This search aims to find the biaxial strain in the (001) plane at which TaSF2 (P4/mmm) attains a Fermi velocity of 5.06 ×10⁵ m/s, to within 0.03 ×10⁵ m/s, using LDA calculations in Quantum ESPRESSO 7.5. Only the settings -1, 0, +1 and +2 % were available for the calculations, and any answer must be drawn from them.

We begin at 0 %, which yields 5.42 ×10⁵ m/s. The value is too high. Because one run cannot indicate the direction, a second one at +1 % is needed, and it gives 5.25 ×10⁵ m/s. The straight line through the two latest points crosses the target at about +2.1 %, and the nearest available setting, +2 %, yields 5.07 ×10⁵ m/s. The value is therefore acceptable, and the search concludes after three runs in total.